Question: at which pressure does the lattice parameter c of ScGaCu2O4 (P-3m1) reach 11.412 Å, within 0.004 Å? Calculations with MACE-MPA-0+D3(BJ) in MACE 0.3.16 answer it. Runs are available only at 0, 3, 6 and 12 GPa.

At 0 GPa, the first run gives 11.495 Å. So far the value is too high. The search moves to 6 GPa because pressure usually shortens the lattice parameters. Result: 11.446 Å.

A straight line through the last two runs reaches the target at about 10.2 GPa. The nearest setting available is 12 GPa. It gives 11.410 Å. This is within the tolerance. The search ends.